Our task is to locate the uniaxial strain along z that brings the minimum direct gap of KZnF3 (cubic perovskite) to 5.25 eV, within 0.01 eV, by means of PBEsol calculations in the unnamed plane-wave code. Only the settings 0, +0.6, +1.2, +1.8 and +3 % may be used for runs. Intermediate values are not accessible.

At 0 %, the initial run gives 5.52 eV. The first run was made at the extreme setting, and the value obtained is too high. Only settings on one side remain, so +1.2 % is taken next. It gives 5.42 eV. A straight line through the last two runs reaches the target at about +3.24 %. The nearest available setting is +3 %, which gives 5.26 eV. This agrees with the target within the tolerance, and the search concludes.